We want to find the biaxial strain in the (001) plane at which Ge2SnTe2Se (Imm2) has a mean nearest-neighbour distance of 2.847 Å, give or take 0.002 Å. To get there, we run MACE-MPA-0 in MACE. We can only run it at 0, +1.2, +2.4 and +3.6 %, so those are the settings to pick from.

At 0 %, the result is 2.827 Å.

The value so far is too low, and we know that stretching a crystal usually moves its atoms apart. That points us to +2.4 %, which gives 2.847 Å. This is close enough to 2.847 Å, within the tolerance, so the search is done after two runs.